The aim is to find the pressure that brings the volume per atom of Ti2MoN3 (I4/mmm) to 9.384 Å³ with a tolerance of 0.020 Å³. Calculations are carried out at the PBEsol level in VASP 6.6.1. The search is restricted to the discrete settings 0, 4, 8, 12 and 16 GPa.

The search begins at 12 GPa, where the value is 9.175 Å³. The present value is too low. Because pressure lowers the volume per atom, the appropriate next setting is 8 GPa, and this yields 9.278 Å³. From a linear estimate through the last two points, the target should lie at roughly 3.9 GPa. At 4 GPa, the closest available setting, we obtain 9.385 Å³. As this matches 9.384 Å³ within the tolerance, the procedure is complete after three runs.